# Control of the band gap of Zn3BeTe4 (Cm) by the strain along [001] under uniaxial stress

For Zn3BeTe4 (Cm), the strain along [001] under uniaxial stress is sought at which the band gap comes to 2.98 eV within 0.01 eV. The runs use PBE0@PBE in GPAW. Structural relaxation preceded these calculations and used PBE. Calculations are available only at the following settings: 0, +1, +2 and +3 %.

The run at +1 % comes first and gives 3.09 eV. Since the value is too high and its trend unknown, a second run is made at +2 %. It yields 3.04 eV. Drawing a straight line through the last two results puts the target near +3.2 %. At +3 %, the nearest setting, the value is 2.98 eV. The result meets the target of 2.98 eV within the tolerance, so no further run is needed. The search took three runs.